We search 9 crystals that contain nickel for one with a bulk modulus of 157.19 GPa to within 3.00 GPa. Candidates are calculated one after another using PET-OMat-S in UPET. Earlier calculations provide the volume per atom for every candidate. These values are collected below.

| candidate | volume per atom (Å³) |
|---|---|
| NiIr2Si6 (I4/mmm) | 14.846 |
| NiPdSi2 (Pmmn) | 13.070 |
| TiNi4W (C2/m) | 12.350 |
| FeCo2Ni (I-4m2) | 11.042 |
| Al2NiAg (Heusler) | 14.119 |
| FeCoNi6B4 (Amm2) | 8.746 |
| NiGe (NiAs type) | 14.147 |
| Co5Ni2Cu (P3m1) | 10.922 |
| Al3NiPt (P3m1) | 15.096 |

Among crystals that contain nickel, a larger volume per atom has mostly gone together with a lower bulk modulus in earlier results, and the choice of candidates is guided by this. Starting with FeCoNi6B4, we obtain a bulk modulus of 248.14 GPa. This is too high, so a crystal with a larger volume per atom comes next: Al2NiAg, whose volume per atom is 14.119 Å³. It gives 127.71 GPa. The last two results define a straight line that reaches the target at a volume per atom of about 12.804 Å³. The nearest candidate still available is NiPdSi2, with 13.070 Å³, and its result is 159.18 GPa. This crystal matches the target of 157.19 GPa within the tolerance and is the one that was looked for.